### Finding the biaxial strain in the (110) plane that gives AlSb (zinc blende) the wanted in-plane stress

The question here is what biaxial strain in the (110) plane brings the in-plane stress of AlSb (zinc blende) to 1.57 GPa, to within 0.20 GPa. Calculations with AM05 in Quantum ESPRESSO 7.5 answer it. The runs are limited to the following settings: -1.5, -0.75, +0.75 and +1.5 %.

Run 1 at -0.75 % comes out at -0.84 GPa.

More stretching needs more tensile stress. Given that the value is too low, +1.5 % is the sensible next setting, and it gives 1.58 GPa.

That is within the tolerance, so the search stops here.